# Finding a crystal with a given transverse speed of sound among crystals of space group I4/mcm

We seek a crystal among 12 crystals of space group I4/mcm with a transverse speed of sound of 3.03 km/s, within 0.07 km/s. The transverse speed of sound is computed for one candidate at a time. The calculations use r2SCAN in the unnamed code.

Each candidate's mean nearest-neighbour distance was calculated before. The values are listed here.

| candidate | mean nearest-neighbour distance (Å) |
|---|---|
| Ta2Co | 2.558 |
| In2Pt | 2.829 |
| Ta2Ni | 2.557 |
| CoGe2 | 2.488 |
| Th2AlH4 | 2.213 |
| Th2InH4 | 2.238 |
| CuIr2 | 2.392 |
| V2Co | 2.401 |
| Ta2Pt | 2.688 |
| CoMo2 | 2.478 |
| Th2GaH4 | 2.223 |
| SrTiO3 | 2.099 |

For crystals of space group I4/mcm, mean nearest-neighbour distances and transverse speeds of sound mostly move in opposite directions in earlier results. So a larger mean nearest-neighbour distance points to a lower transverse speed of sound. The choice follows this rule.

First candidate: SrTiO3, with a transverse speed of sound of 4.46 km/s. This is too high. So a crystal with a larger mean nearest-neighbour distance comes next. That is Ta2Ni, with a mean nearest-neighbour distance of 2.557 Å. It gives 2.56 km/s. A straight line through the last two results puts the target at a mean nearest-neighbour distance of about 2.444 Å. Among those left, CoMo2 comes nearest, at 2.478 Å. It gives 3.45 km/s. The last two results define a straight line. It reaches the target at a mean nearest-neighbour distance of roughly 2.515 Å. The nearest candidate left is CoGe2, at 2.488 Å, which gives 3.05 km/s. That is the crystal we wanted. The search took four runs.